At which biaxial strain in the (0001) plane does the volume per atom of Zn2Cd2HgS5 (R3m) reach 24.336 Å³, within 0.040 Å³? We answer this with CHGNet 0.3.0 calculations in the chgnet package. We can run the calculations only at 0, +1, +2 and +3 %.

Our first run uses 0 % and returns 23.846 Å³. The current value is too low. Physics tells us that stretching a crystal usually gives it more volume. On that basis we pick +2 % next and get 24.267 Å³.

Since the last step helps but is too small, we go on to +3 % and obtain 24.448 Å³. We find no setting that hits 24.336 Å³. The results for +2 % and +3 % sit on either side of it, both outside the tolerance. Of the two, +2 % is closer, with 24.267 Å³. A straight line through both results crosses 24.336 Å³ near +2.4 %.